### Finding the pressure that gives MoS2 (P6_3/mmc) the mean nearest-neighbour distance I want

To find the pressure at which MoS2 (P6_3/mmc) has a mean nearest-neighbour distance of 2.3748 Å (within 0.0010 Å), I ran a series of PBE+D3(BJ) calculations with VASP 6.6.1. The calculations can only be done at 0, 2, 4 and 8 GPa, not at values in between.

At 0 GPa, the first result is 2.3986 Å. Because pressure usually brings the atoms closer together, a result that is too high points toward 4 GPa. Running that setting gives 2.3857 Å. Following a linear estimate based on the last two runs, the target lies near 7.4 GPa. The nearest available choice, 8 GPa, gives 2.3745 Å. That is within the tolerance of the target, so the search stops here.

All of the runs mentioned so far are collected below, in the order in which they were made.

<table>
<tr><th>pressure (GPa)</th><th>mean nearest-neighbour distance (Å)</th></tr>
<tr><td>0</td><td>2.3986</td></tr>
<tr><td>4</td><td>2.3857</td></tr>
<tr><td>8</td><td>2.3745</td></tr>
</table>